Question: at which strain along [1-100] under uniaxial stress does the minimum direct gap of B2PN (P3m1) reach 0.75 eV, within 0.02 eV? Calculations with GFN1-xTB in tblite are used to answer it. Only the settings 0, +0.8, +1.6 and +2.4 % are accessible to the calculations.

The search starts at +1.6 %, which gives 0.91 eV. The value is too high. With a single run the direction is unknown, so a second run follows at +2.4 %, giving 0.74 eV. The result matches 0.75 eV within the tolerance. The search ends here. Between the runs, the interpolated setting for exactly 0.75 eV is about +2.353 %.